The task is to find, among 13 films that contain selenium, one whose ionisation energy is 4.327 eV, within 0.060 eV. I calculate candidates one by one with PBE in GPAW with local orbitals. For the structures, I rely on relaxations done with PBEsol before the present calculations. We already have the band gap for every candidate from earlier calculations. They are:

| candidate | crystal structure | film | band gap (eV) |
|---|---|---|---|
| NaBiSeS(11-20) | R3m | 8.2 Å | 1.7 |
| Pb3TeSe2(010) | P2_1/m | 6.6 Å | 0.5 |
| ZnCdSe2(11-20) | P3m1 | 8.3 Å | 1.9 |
| Si5Se2O8(001) | – | 9 Å, Se at the surface | 2.6 |
| Cu2GeSe3(100) | Imm2 | 4.0 Å | 0.6 |
| ZnSe(110) | zinc blende | 8.0 Å | 2.0 |
| GaCuSe2(110) | I-42d | 17.7 Å | 0.7 |
| SnPbSe2(11-20) | R-3m | 4.3 Å | 1.2 |
| InCuSe2(110) | I-42d | 6.1 Å | 0.7 |
| ZrHfSe4(100) | I-4m2 | 5.3 Å | 0.8 |
| NaBiSe2(11-20) | R3m | 9.8 Å | 1.4 |
| Cd2TeSe(11-20) | P3m1 | 8.9 Å | 1.6 |
| GaCuSeS(010) | Cc | 3.8 Å | 2.2 |

For films that contain selenium, earlier results show the band gap and the ionisation energy mostly rising together. I use this to pick the next candidate. NaBiSeS(11-20) goes first, at 4.816 eV. Since the result lies above the target, I pick SnPbSe2(11-20), whose band gap is smaller at 1.2 eV. It gives 4.472 eV. The linear estimate from the last two results points to a band gap of about 1.0 eV. ZrHfSe4(100) is nearest among those left, with 0.8 eV, and comes out at 5.727 eV. With ZrHfSe4(100), the result gets worse instead of better, so the band gap does not settle everything. Since the result lies above the target, I pick Pb3TeSe2(010), whose band gap is smaller at 0.5 eV. It gives 4.333 eV. This meets the target 4.327 eV within the tolerance, and the search ends with this crystal.